**Tuning the in-plane stress of AlGaPN (Pmm2) through the biaxial strain in the (001) plane**

The in-plane stress of AlGaPN (Pmm2) is to be brought to 3.23 GPa, within 0.30 GPa, by choosing the biaxial strain in the (001) plane. Calculations use PBE in GPAW 26.7.0. Only the settings -2, -1, +1 and +2 % are available for calculation.

A first calculation at -2 % gives -3.46 GPa. The search has so far given a value that is too low. We used the fact that more stretching needs more tensile stress to choose the next setting. That setting is +1 %. The result is 1.62 GPa.

From a straight line through the last two results, the target lies at about +2.0 %. The next run is at +2 % and gives 3.17 GPa. This is within the tolerance. The search is complete.